**Searching crystals of space group Pm that contain selenium for a wanted mean nearest-neighbour distance**

Question for this entry: which of the 11 crystals of space group Pm that contain selenium reaches a mean nearest-neighbour distance of 2.8209 Å (within 0.0200 Å)? Each candidate gets its own PET-OMat-S+D3(BJ) calculation in UPET 0.3.1.

The table below gives the mean atomic mass of each candidate, which I already had.

| candidate | mean atomic mass (u) |
|---|---|
| PtSnSe2S2 | 89.31 |
| Zn4TeSe2S | 72.39 |
| Mg3HgSe4 | 73.67 |
| Cd4Te2SeS | 101.98 |
| Hg4Te2SeS | 146.07 |
| Bi2Sb2Te3Se3 | 128.12 |
| Sb2As2Te5Se | 111.03 |
| W2SeS3 | 90.47 |
| Zn4Te2SeS | 78.47 |
| SnSeS | 76.58 |
| Bi4Sb4Te3Se3S6 | 106.75 |

I go by a trend among crystals of space group Pm that contain selenium: a higher mean atomic mass usually comes with a larger mean nearest-neighbour distance.

1. Starting with Zn4Te2SeS, I get a mean nearest-neighbour distance of 2.4430 Å.
2. The result is below the target, so I picked Bi2Sb2Te3Se3, with a higher mean atomic mass of 128.12 u. Result: 2.9052 Å.
3. The last two results point, along a straight line, to a mean atomic mass near 119.06 u. I ran Sb2As2Te5Se, whose mean atomic mass is 111.03 u, and got 2.8343 Å.

That matches 2.8209 Å within tolerance, so I have my crystal.